This section seeks, among 8 films that contain indium, one whose surface energy is 1.01 J/m² within 0.01 J/m². Each candidate is calculated in turn with PET-OMat-S+D3(BJ) in UPET 0.3.1. For each candidate, the mean nearest-neighbour distance is already known from earlier calculations and is given in the following table.

```
candidate,crystal structure,film,mean nearest-neighbour distance (Å)
InAs(110),zinc blende,17.2 Å,2.641
InBSbP(11-20),P3m1,5.8 Å,2.153
In2PN(100),Pmn2_1,5.7 Å,2.230
AlIn4As5(100),I-4m2,8.5 Å,2.587
In2Ge2O7(110),C2/m,10.6 Å,1.842
Al2Ga2InP5(11-20),R3m,3.9 Å,2.329
GaIn2P3(100),I-4m2,6.1 Å,2.462
Al2Ga2InSb5(11-20),R3m,8.8 Å,2.680
```

Within films that contain indium, earlier results show that the surface energy is mostly lower where the mean nearest-neighbour distance is larger. This tendency guides the selection.

Starting with GaIn2P3(100), the calculation gives 0.89 J/m². Too low a result points to a smaller mean nearest-neighbour distance, and In2PN(100), at 2.230 Å, is calculated next, yielding 1.01 J/m². Since the result is close enough to the target of 1.01 J/m², this is the crystal sought, found after two runs.